Here the task is to find which biaxial strain in the (0001) plane gives Nb2N (P-31m) a mean nearest-neighbour distance of 2.137 Å, within 0.002 Å, and PBEsol calculations in the unnamed plane-wave code do the work. What we have to work with is a fixed set of settings, namely -2.4, -1.2, 0, +1.2 and +2.4 %.

The first run is at 0 %, and it comes out at 2.146 Å. The value so far is too high, and since stretching a crystal usually moves its atoms apart, the next setting to try is −1.2 %, which gives 2.136 Å. So we have hit the target of 2.137 Å within the tolerance, and it took two runs in total.